Here we search for the pressure that gives Ge2Pb5C3 (R3m) a density of 8.58 g/cm³, within 0.03 g/cm³. Each run is a calculation with PET-OMat-S in UPET. Only the settings 0, 1, 2 and 3 GPa can be used for the runs, so we have to pick from this list.

We start at 0 GPa and get 8.38 g/cm³.

So far the value is too low. Here some physics helps: pressure raises the density. Following that, we try 1 GPa and get 8.57 g/cm³. We have hit the target of 8.58 g/cm³ closely enough, so no more runs are needed. In total the search took two runs.